We looked for a crystal with a density of 4.723 g/cm³, within 0.070 g/cm³, among 14 crystals of space group I-4 that contain sulfur. Each candidate was calculated in turn with HSE06 in VASP. Before the search, the mean atomic mass of every candidate was available. These values are listed in the table that follows.

```
candidate   mean atomic mass (u)
CdCu2SnS4                  60.81
In4SeC2S                   74.29
ZnBeGaCuS4                 41.99
AlGaAg2S4                  55.09
Sc2CuAgS4                  48.70
Ga4SeC2S                   51.74
Zn2GaAgS4                  54.57
ZnInCdCuS4                 60.55
MgZnGaAgS4                 49.44
Ga4Ge2SeS                  66.90
GeSnS4                     53.26
MgCuAgSiS4                 44.01
Cd4TeSeS2                  90.04
BeAg2SiS4                  47.63
```

Earlier results for crystals of space group I-4 that contain sulfur had shown that those with a higher mean atomic mass mostly had a higher density, and this guided the choice.

The first candidate was AlGaAg2S4, whose density came out at 4.252 g/cm³. This was too low, so a crystal with a higher mean atomic mass was taken next: CdCu2SnS4, whose mean atomic mass was 60.81 u. It gave 4.687 g/cm³. With this, the crystal in question had been found, and the search concluded.